### Searching among crystals with the spinel structure that contain sulfur for a given band gap

Among 11 crystals with the spinel structure that contain sulfur, the aim was to find one with a band gap of 1.180 eV, within 0.070 eV. Each candidate was calculated separately with r2SCAN in the unnamed plane-wave code.

For each candidate, the mean nearest-neighbour distance was known from earlier calculations. The values were as follows.

| candidate | mean nearest-neighbour distance (Å) |
|---|---|
| MnCr2S4 | 2.398 |
| ZnCr2S4 | 2.353 |
| In2CdS4 | 2.568 |
| ZnIn2S4 | 2.446 |
| Y2CdS4 | 2.617 |
| CoNi2S4 | 2.162 |
| Co2CuS4 | 2.241 |
| In2HgS4 | 2.580 |
| Co2NiS4 | 2.183 |
| In2FeS4 | 2.428 |
| Ti2CuS4 | 2.300 |

The choice was guided by earlier results for crystals with the spinel structure that contain sulfur, in which a larger mean nearest-neighbour distance was mostly found together with a larger band gap.

The first calculation was for In2CdS4, and the result was 1.768 eV.

The value was too high. The next candidate therefore had a smaller mean nearest-neighbour distance: ZnIn2S4, with 2.446 Å, which gave 1.879 eV.

Against the rule of thumb, ZnIn2S4 took the result further from the target. The mean nearest-neighbour distance was clearly not the only thing that counted, and the search went on. Because the result was too high, the search turned to a smaller mean nearest-neighbour distance. Ti2CuS4, with a mean nearest-neighbour distance of 2.300 Å, gave 0.000 eV.

A straight line through the last two results put the target at a mean nearest-neighbour distance of about 2.392 Å. Of the remaining candidates, MnCr2S4 came closest, with 2.398 Å, and it gave 1.147 eV.

This was the crystal that was being looked for, so the search ended.